This search covers 13 crystals of four elements. The aim is a band gap of 2.662 eV, within 0.200 eV, calculated with r2SCAN+D3(BJ)-ATM in the unnamed code, one crystal after another.

The formation energies of the candidates come from earlier calculations and are listed below.

| candidate | structure | formation energy (eV/atom) |
|---|---|---|
| MgZnAl4O8 | F-43m | −3.107 |
| SrCaTi2O6 | R3 | −3.403 |
| NaMoSO | R3m | −1.290 |
| TeH4C9N2 | C2/m | 0.133 |
| LiTaTeO6 | Imma | −2.006 |
| TiNb2SnS8 | P3m1 | −1.142 |
| CaAlAsO | P6_3mc | −2.094 |
| LaAgSO | P3m1 | −1.950 |
| LaSc2BiO6 | R3 | −3.216 |
| ZnAg2SnS4 | I-42m | −0.530 |
| Hf3Mo3C2N4 | P-3m1 | −0.576 |
| ZrTiSi3Ge | C222 | −0.503 |
| SiGeSn2O8 | I-4m2 | −2.031 |

The choice follows a trend from earlier results: in crystals of four elements, the formation energy and band gap mostly move in opposite directions, so a higher formation energy points to a smaller band gap. We start with TiNb2SnS8 and get 0.000 eV. Below target, so a lower formation energy is next: MgZnAl4O8 (−3.107 eV/atom) gives 5.323 eV. The linear estimate from the last two results points to a formation energy near −2.125 eV/atom. The closest remaining candidate is CaAlAsO, at −2.094 eV/atom. Result: 2.534 eV. This is the crystal we want, and the search ends.